For Zr5CuSn3 (P6_3/mcm), we search for the strain along [11-20] under uniaxial stress that gives a mean nearest-neighbour distance of 2.802 Å within 0.001 Å. The runs use PET-OMAD-S in UPET 0.3.1. Calculations are available only at -3, -2, -1 and 0 %.

The search begins at 0 %, with a result of 2.811 Å. The current result is too high. It is known that stretching a crystal usually moves its atoms apart. The search therefore moves to -2 %, which gives 2.794 Å. The last two runs suggest, by a straight line, about -1.1 %. The closest setting we can use is -1 %. It yields 2.802 Å. This is within the tolerance of the target, so the search stops.